Which of these 10 crystals of space group Pmm2 has an estimated Vickers hardness of 3.8 GPa, to within 0.1 GPa? We find out by calculating candidates one after another with PET-OMAD-S in UPET 0.3.1. From earlier calculations, the candidates have the following values of volume per atom:

```
candidate     volume per atom (Å³)
In6Sb3AsP2                  30.233
AlGaSbP                     24.235
Al4Sb2AsP                   25.140
GaIn3As3N                   23.185
B4SbAs2P                    14.004
Ga3InSb4                    29.961
AlGa2InSbAs3                25.360
Si2Ge3Sn3                   26.187
GaInSbAs                    28.360
GaInSbP                     26.774
```

For crystals of space group Pmm2, earlier results point to a trend: as the volume per atom goes up, the estimated Vickers hardness mostly goes down. So a larger volume per atom suggests a lower estimated Vickers hardness, and we pick accordingly.

Our first run is on GaIn3As3N, which gives 4.5 GPa. That is too high, so we move to a crystal with a larger volume per atom: AlGaSbP, at 24.235 Å³. It gives 5.1 GPa. That went the wrong way. AlGaSbP does not follow the rule of thumb, which tells us volume per atom is not all that counts. On with the search. Since the value is too high, we try Si2Ge3Sn3, which has a larger volume per atom of 26.187 Å³. Result: 4.0 GPa. The straight line through the two most recent results hits the target at about 26.542 Å³ in volume per atom. Nearest remaining is GaInSbP, at 26.774 Å³, giving 3.8 GPa. This crystal fits the requirement, which wraps up the search after four runs.